# Finding the biaxial strain in the (0001) plane at which CsMnI3 (P6_3/mmc) attains a chosen density

The aim here is to find at which biaxial strain in the (0001) plane the density of CsMnI3 (P6_3/mmc) comes to 4.535 g/cm³, within 0.010 g/cm³. I answer this with CHGNet 0.3.0 calculations in the chgnet package. Calculations can be carried out only at the following settings: -3.6, -2.4, -1.2 and 0 %.

I started the search at -3.6 %, which gave 4.704 g/cm³. Given that stretching a crystal usually lowers its density, and that the value so far was too high, the appropriate next setting was -1.2 %. At this setting I found 4.536 g/cm³. This is close enough to 4.535 g/cm³ to fall within the tolerance, so no further runs were needed.